This search aims to find the strain along [001] under uniaxial stress at which AlGa2N3 (Cmc2_1) attains a density of 5.24 g/cm³, to within 0.01 g/cm³, using PET-OMAD-S calculations in UPET 0.3.1. Because the runs could be performed only at -4.5, -3, -1.5 and 0 %, the search for the wanted value is restricted to these settings.

The first run, at 0 %, gives 5.21 g/cm³. The value so far was too low. Because stretching a crystal usually lowers its density, the next run used -3 %, which gave 5.30 g/cm³. A linear estimate from the last two runs points to about -1.0 %, so we run at -1.5 %, the closest available setting, and obtain 5.26 g/cm³. The search ended without a match. The target of 5.24 g/cm³ lies between the results for -1.5 % and 0 %, which are adjacent among the available settings, yet both miss it by more than the tolerance. The nearest result is 5.26 g/cm³, for -1.5 %, and linear interpolation places the target at about -0.9 %.